Sifting through crystals with the zinc-blende structure for a given linear thermal expansion coefficient at 300 K

There are 14 crystals with the zinc-blende structure to choose from, and the target is a linear thermal expansion coefficient at 300 K of 1.5 ×10⁻⁶/K, within 0.2 ×10⁻⁶/K. Each candidate gets its own LDA calculation in Quantum ESPRESSO. Previous calculations supply the shear modulus for all of the candidates, collected here.

```
candidate  shear modulus (GPa)
BAs                      132.5
BeTe                      43.5
BSb                       90.2
BeSe                      56.5
BP                       168.3
InAs                      27.1
GeC                      158.3
TiN                       87.3
GaAs                      45.7
ZnTe                      26.1
AlSb                      30.2
AlN                      123.8
ZnS                       37.0
BN                       402.2
```

Guided by earlier results for crystals with the zinc-blende structure, the search relies on the finding that those with a higher shear modulus mostly show a smaller linear thermal expansion coefficient at 300 K. First up is BSb, with a result of 4.4 ×10⁻⁶/K. Too high, then. Next is BP, whose shear modulus of 168.3 GPa is higher, and it yields 2.8 ×10⁻⁶/K. Above the target, then. Next in line is BN, chosen for its higher shear modulus of 402.2 GPa, and it gives 1.6 ×10⁻⁶/K. That meets the target: BN gives 1.6 ×10⁻⁶/K, after three runs in all.